# Screening crystals that contain magnesium by band gap

The aim is a crystal with a band gap of 1.531 eV, within 0.070 eV, chosen from 8 crystals that contain magnesium. Candidates are calculated one by one with PBEsol in Quantum ESPRESSO.

The table below lists the formation energy of every candidate, taken from earlier calculations.

```
candidate   structure  formation energy (eV/atom)
Mg3Zn2Se5        C2/m                       -0.90
Mg2CdO3        I4/mmm                       -2.10
Mg2HfGeSe6         R3                       -0.85
Mg5Au             R32                       -0.19
Mg2ZrTiO6        P4mm                       -2.84
Li2Mg2PN          R3m                       -0.61
Mg4PNCl2        I-4m2                       -1.04
MgZnO2           Amm2                       -2.08
```

Among crystals that contain magnesium, a higher formation energy has mostly gone with a smaller band gap in earlier results, so I let that steer the search. I start with Li2Mg2PN, whose band gap comes out at 0.630 eV. The result is too low. The next candidate should have a lower formation energy, so I take Mg4PNCl2, with -1.04 eV/atom, and obtain 1.561 eV. This is near enough to 1.531 eV, and I take this crystal as the one sought.